The aim was to find the share of Pt replaced by Au for which the mean nearest-neighbour distance of Pt (fcc) equals 2.86 Å to within 0.01 Å. To this end, EAM calculations were run with LAMMPS 22 Jul 2025. No runs can be carried out except at 0, 25, 50, 75 and 100 %.

A first calculation was made at 0 %, yielding 2.81 Å.

A value below the target was obtained in the first run, which used a setting at one end of the range. The search is therefore continued on the one remaining side, with 50 %. The result is 2.86 Å.

This lies within the tolerance, and the search is ended.